Here is how I searched the 12 crystals of space group I-42m for one with a maximum zone-centre phonon frequency without LO shift of 530 cm⁻¹, to within 20 cm⁻¹. Each maximum zone-centre phonon frequency without LO shift was calculated separately with PBEsol in VASP. For each candidate, the volume per atom is known from earlier calculations. Here they are:

| candidate | volume per atom (Å³) |
|---|---|
| NaLaTi2O6 | 11.4 |
| CaZn3O4 | 13.0 |
| LiLaTi2O6 | 11.1 |
| Na3NbO8 | 12.4 |
| GaAg2BiS4 | 23.8 |
| Au2HgSiTe4 | 30.3 |
| Ga3AlN4 | 11.1 |
| HfSn3O8 | 11.3 |
| SrTi2PbO6 | 11.9 |
| MgZn3Te4 | 29.3 |
| KLaTi2O6 | 11.7 |
| NaAg2PS4 | 21.7 |

For crystals of space group I-42m, earlier results show the volume per atom and maximum zone-centre phonon frequency without LO shift mostly move in opposite directions: where the volume per atom is larger, the maximum zone-centre phonon frequency without LO shift is mostly lower. That guided the choice.

1. My first choice was NaAg2PS4, and its maximum zone-centre phonon frequency without LO shift turned out to be 509 cm⁻¹.
2. This was too low, which called for a smaller volume per atom. I chose Na3NbO8 at 12.4 Å³, and the result was 906 cm⁻¹.
3. Being too high, the result pointed to a crystal with a larger volume per atom. That was CaZn3O4, at 13.0 Å³, with a result of 526 cm⁻¹.

That matches 530 cm⁻¹, so this crystal is the one the search was after.